Progress on screening films with (10-11) faces by ionisation energy

This search goes through 13 films with (10-11) faces looking for an ionisation energy of 4.2 eV, within 0.2 eV. We run HSE06 in the unnamed plane-wave code on one candidate at a time. We already have the band gap for all candidates from earlier work, as follows.

| candidate | crystal structure | film | band gap (eV) |
|---|---|---|---|
| MgZn2N2(10-11) | P-3m1 | 12.8 Å | 1.286 |
| ZrGe2O6(10-11) | P-31m | 12.4 Å | 5.022 |
| ZnGeO3(10-11) | R-3 | 12.4 Å | 3.600 |
| MgGeO3(10-11) | R-3 | 4.1 Å | 4.454 |
| GeO2(10-11) | P3_121 | 6.9 Å | 3.417 |
| SrMg2As2(10-11) | P-3m1 | 10.1 Å | 2.106 |
| Sc6TeO12(10-11) | R-3 | 11.8 Å | 4.734 |
| CoAs2O6(10-11) | P-31m | 12.1 Å | 3.840 |
| TiZnO3(10-11) | R-3 | 12.5 Å | 4.677 |
| Hf2CN4(10-11) | P-3m1 | 14.2 Å | 3.717 |
| SrTa2O6(10-11) | P-31m | 10.4 Å | 5.991 |
| CaSnO3(10-11) | R-3 | 13.6 Å | 3.755 |
| Si(10-11) | P6_3/mmc | 7.3 Å, H-capped | 1.698 |

For films with (10-11) faces, past results suggest that a higher ionisation energy usually comes with a larger band gap. We pick candidates with that in mind. We began with ZnGeO3(10-11), whose ionisation energy comes out at 8.2 eV. The result is above the target, so the next pick has a smaller band gap. That is MgZn2N2(10-11), with 1.286 eV, and it gives 4.3 eV. With that, we have found the crystal we wanted, and no further candidates need checking.